Finding a crystal with a chosen ionisation energy among films that contain aluminium

Consider 9 films that contain aluminium. Using PBEsol in GPAW, we calculate the ionisation energy candidate by candidate until one reaches 5.818 eV within 0.040 eV. The crystal structures used here had been relaxed beforehand with another method, PBE.

From earlier calculations we have the band gap for each candidate. These values are shown below.

```
candidate        crystal structure                     film  band gap (eV)
Al4GaP5(100)                   I-4                   17.4 Å          0.906
Al4GaAs2P3(100)               Imm2                    7.9 Å          1.278
AlAuC2N4(010)                 C2/m                    6.3 Å          3.426
Al2Ga2AsN3(010)                 Cm                    8.4 Å          0.892
AlGa2P3(11-20)                P3m1                    3.9 Å          1.990
Al2GaAs3(100)                    –  10 Å, As at the surface          0.776
AlGaO3(100)                   C2/m                    5.9 Å          2.938
AlGaInAs3(010)                Imm2                    8.3 Å          1.020
Al5Ga2N7(11-20)                  –  11 Å, Ga at the surface          2.594
```

To guide the choice, we use what earlier results for films that contain aluminium show, namely that a larger band gap usually comes with a higher ionisation energy.

The search opens with AlGaO3(100), whose ionisation energy is 6.903 eV.

This is too high, so we turn to a crystal with a smaller band gap: Al4GaAs2P3(100), whose band gap is 1.278 eV. It gives 5.545 eV.

The value lies below the target, so the next candidate should have a larger band gap. We take AlGa2P3(11-20), with 1.990 eV, and obtain 5.800 eV.

This is the crystal we were looking for, and it took three runs to find it.